Finding the share of Si replaced by Ge at which SiO2 (Fd-3m) reaches a chosen band gap

To see at which share of Si replaced by Ge SiO2 (Fd-3m) attains a band gap of 4.12 eV, within 0.10 eV, we run a sequence of calculations with PBE in GPAW 26.7.0. The calculations are limited to a fixed set of settings, namely 0, 25, 50, 75 and 100 %, and no values in between are available.

At 100 %, the starting point, the result is 2.56 eV. The first run used a setting at one end of the available range, and its value came out too low. Only settings on one side remain, so the next run uses 75 %. It gives 3.21 eV. If we draw a straight line through the last two points, it meets the target near 40 %. We take 50 %, the closest setting we have, and obtain 4.07 eV. This is within the tolerance, and the search is complete after three runs.